Which pressure gives ZrSiS4 (I4_1/amd) the wanted lattice parameter a

This search looks for the pressure that gives ZrSiS4 (I4_1/amd) a lattice parameter a of 8.3338 Å, within 0.0080 Å. Each run is a calculation with MS-B86bl in VASP. The calculations could be run only at 0, 1, 2 and 4 GPa.

The search begins at 0 GPa, which gives 8.3857 Å. The value stands too high at this point. Because pressure usually shortens the lattice parameters, the right move is clear. The search goes to 1 GPa. There it finds 8.3377 Å. This result is close enough to the target of 8.3338 Å. The search is over after two runs.